Here we ask which of 13 crystals that contain silicon comes within 0.200 of an electronic permittivity of 7.462. Calculations with PBE in VASP are run for one candidate after another.

Here are the values of band gap for the candidates, known from earlier calculations.

```json
[
  {"candidate": "Si2SnO6 (C2)", "band gap (eV)": 3.24},
  {"candidate": "Mg4SiSnO8 (C2/m)", "band gap (eV)": 2.96},
  {"candidate": "Si3GeC4 (P-43m)", "band gap (eV)": 1.63},
  {"candidate": "SiC (P-6m2)", "band gap (eV)": 0.61},
  {"candidate": "Si5GeSnC5 (R3)", "band gap (eV)": 1.60},
  {"candidate": "Ti2SiO6 (C2)", "band gap (eV)": 3.56},
  {"candidate": "ZrSi3O8 (P3)", "band gap (eV)": 5.09},
  {"candidate": "SiPbO3 (cubic perovskite)", "band gap (eV)": 1.23},
  {"candidate": "ZrSiO4 (P321)", "band gap (eV)": 4.66},
  {"candidate": "Si2CO6 (C2)", "band gap (eV)": 6.10},
  {"candidate": "Zr2TiSiO8 (I-4m2)", "band gap (eV)": 3.50},
  {"candidate": "Zr2SiSnO8 (I-4m2)", "band gap (eV)": 3.40},
  {"candidate": "Hf2SiSnO8 (I-4m2)", "band gap (eV)": 3.35}
]
```

Among crystals that contain silicon, a larger band gap usually goes with a lower electronic permittivity, according to earlier results. This helps us decide which candidate to try next.

First up is Zr2TiSiO8. Its electronic permittivity is 4.696. Too low. The next candidate should have a smaller band gap, so we pick Si3GeC4, with 1.63 eV, and get 7.338. This is the crystal that meets the target, found after two runs.